Suppose we want the mean nearest-neighbour distance of TiO2 (Pbcn) to be 1.7814 Å, within 0.0030 Å. At which thickness of a film with (100) faces does this happen? We find out through calculations with PBEsol, run in the unnamed code. Only 4.5, 6.8, 9.1 and 11.3 Å are available as settings for the runs, and any answer must be chosen from among them.

A first run at 6.8 Å gives us 1.8328 Å. This is too high, but from a single run we cannot yet tell which way to go, so we make a second run at 4.5 Å. It gives 1.7834 Å. That is close enough to 1.7814 Å, so the answer is 4.5 Å, where the value is 1.7834 Å. Altogether we needed two runs.